I tried to determine the biaxial strain in the (100) plane at which CuAu7 (C2/m) reaches a density of 18.292 g/cm³, allowing a deviation of 0.020 g/cm³. All runs were done with EAM in LAMMPS 22 Jul 2025. I could only run the calculations at 0, +1, +2 and +3 %.

I started at 0 % and got 18.698 g/cm³. Because stretching a crystal usually lowers its density, and my value was too high, I tried +1 % next and obtained 18.587 g/cm³. I drew a straight line through my last two results, which crosses the target near +3.7 %. The nearest setting available was +3 %, giving 18.298 g/cm³. Because this result is within the tolerance of the target, I did not need any further runs.